Finding the pressure that gives Ti3WSi4 (Pm) the wanted volume per atom

The task was to determine the pressure that brings the volume per atom of Ti3WSi4 (Pm) to 14.19 Å³ within 0.03 Å³. I used MACE-MPA-0 in MACE for this. The calculations can only be carried out at 0, 2.5, 5 and 7.5 GPa, so the answer is limited to these settings.

A first run at 0 GPa gave a value of 14.42 Å³.

It is known that pressure lowers the volume per atom. As the value was too high, the next run used 2.5 GPa, and the result was 14.21 Å³. With this result the target is met within the tolerance, after two runs.